Aim: a crystal among 11 crystals of space group R-3m with a band gap of 0.9 eV, within 0.1 eV. Method: PBE in ABINIT 10.8.3, one candidate at a time.

The candidates and their known mean atomic masses:

```json
[
  {"candidate": "TiW2B6", "mean atomic mass (u)": 53.38},
  {"candidate": "ScAgF4", "mean atomic mass (u)": 38.14},
  {"candidate": "Pb2SeS", "mean atomic mass (u)": 131.36},
  {"candidate": "CaZrAs2", "mean atomic mass (u)": 70.29},
  {"candidate": "Y2ScInN4", "mean atomic mass (u)": 49.20},
  {"candidate": "ScCuF4", "mean atomic mass (u)": 30.75},
  {"candidate": "K2BrCl", "mean atomic mass (u)": 48.39},
  {"candidate": "ScAuF4", "mean atomic mass (u)": 52.99},
  {"candidate": "TiS", "mean atomic mass (u)": 39.96},
  {"candidate": "Mo4Te3", "mean atomic mass (u)": 109.51},
  {"candidate": "AuPd3", "mean atomic mass (u)": 129.06}
]
```

Guide for the search: among crystals of space group R-3m, earlier results show that a higher mean atomic mass mostly comes with a smaller band gap.

The first candidate is K2BrCl, which gives 4.5 eV. With the result above the target, I go to a higher mean atomic mass and calculate AuPd3 (129.06 u). It gives 0.0 eV. I estimate with a straight line through the last two results that the target lies at a mean atomic mass of about 112.93 u. The nearest remaining candidate, Mo4Te3 (109.51 u), gives 0.0 eV. Too low. The next candidate has a lower mean atomic mass: CaZrAs2 (70.29 u). The result is 0.0 eV. Since the result falls short of the target, I choose Y2ScInN4, with a lower mean atomic mass of 49.20 u. It yields 0.9 eV. With this crystal the target is met, and I end the search after five runs.